This search covers 14 crystals that contain copper. The goal is a density of 9.638 g/cm³, within 0.200 g/cm³. Candidates are calculated one at a time with PET-MAD-S 1.6 in UPET. The table below lists the candidates with their known mean atomic mass.

```
candidate          mean atomic mass (u)
InCuAg2 (I-4m2)                      99
NiCuRu (I4mm)                        74
Al6Cu3Pt (Pm)                        55
AlTlCu2SeS3 (P1)                     67
NiCu5 (C2/m)                         63
Cu3AsSe2S2 (Cmm2)                    61
GaCuSeS (P3m1)                       61
Li2CuBi (Heusler)                    72
VCuO3 (R-3)                          32
YVCu2Si4 (P4mm)                      47
Cu4SnN4 (P-43m)                      48
SrZnCuGe2 (I-4m2)                    72
ZrCuH6 (R-3m)                        20
CuAg5Sb2 (Pm)                       106
```

Earlier results for crystals that contain copper show a trend. Those with a higher mean atomic mass mostly have a higher density. We use this to choose the next candidate. The first calculation is for Al6Cu3Pt. It gives 6.075 g/cm³. The last result is too low. We therefore try InCuAg2, whose mean atomic mass of 99 u is higher. This gives 9.717 g/cm³. The tolerance is met. We have found the crystal we were looking for.